### Setting the isotopically pure lattice thermal conductivity at 300 K of ScAlN2 (P-4m2) by adjusting the biaxial strain in the (100) plane

Using UPET at the PET-OMat-S level, I search for the biaxial strain in the (100) plane that brings the isotopically pure lattice thermal conductivity at 300 K of ScAlN2 (P-4m2) to 81.13 W/(m K), with a tolerance of 0.50 W/(m K). The settings available to me were -0.75, 0, +0.75 and +1.5 %, and I have no results in between.

A first calculation at 0 % results in 88.57 W/(m K). This is too high, and a single run does not show which direction to take, so I run a second calculation at +0.75 %. It gives 85.20 W/(m K). A straight line through the last two runs reaches the target at about +1.66 %. The nearest available setting is +1.5 %, which gives 80.98 W/(m K). This is close enough to 81.13 W/(m K) to meet the tolerance, and I stopped there.

The runs are summarized below in the order in which they were made.

| strain (%) | lattice thermal conductivity at 300 K, single isotopes (W/(m K)) |
|---|---|
| 0 | 88.57 |
| 0.75 | 85.20 |
| 1.5 | 80.98 |